Which of 13 crystals that contain nickel has a maximum zone-centre phonon frequency without LO shift of 314.5 cm⁻¹, within 6.0 cm⁻¹? To answer this, we calculate the maximum zone-centre phonon frequency without LO shift of one candidate after another with PBEsol in the unnamed plane-wave code.

The known values of the mean atomic mass for the candidates are given in the following table.

| candidate | structure | mean atomic mass (u) |
|---|---|---|
| Al3NiCuRh | Cmcm | 51.02 |
| Al3NiRh2 | P-3m1 | 57.58 |
| NiCu | P4/mmm | 61.12 |
| In2Ni3Pd | P-6m2 | 85.36 |
| AlNiPt | I4mm | 93.58 |
| InNi | P6/mmm | 86.76 |
| VNiSi | half-Heusler | 45.91 |
| Al2CoNi | P4/mmm | 42.90 |
| Li2NiO2 | Immm | 20.91 |
| Al2CoNi5 | I4/mmm | 50.80 |
| MnGaNi2 | Heusler | 60.51 |
| NiCuPdSn | Pmmm | 86.84 |
| AlNiCu | I4mm | 49.74 |

The choice is guided by a tendency seen in earlier results for crystals that contain nickel: a higher mean atomic mass mostly goes with a lower maximum zone-centre phonon frequency without LO shift.

For In2Ni3Pd, the first candidate, the maximum zone-centre phonon frequency without LO shift is found to be 286.1 cm⁻¹.

This is too low, so a crystal with a lower mean atomic mass is taken next: NiCu, with a mean atomic mass of 61.12 u. It gives 291.2 cm⁻¹.

As the result is too low, we proceed to MnGaNi2, whose mean atomic mass of 60.51 u is lower. The calculation gives 260.4 cm⁻¹.

The result for MnGaNi2 has moved away from the target, contrary to the rule of thumb. Evidently the mean atomic mass is not all that determines the outcome. The search continues. Since the value is too low, the next candidate should have a lower mean atomic mass. We choose AlNiCu (49.74 u), which gives 313.9 cm⁻¹.

The result matches the target of 314.5 cm⁻¹ within the tolerance, so this is the crystal we were looking for.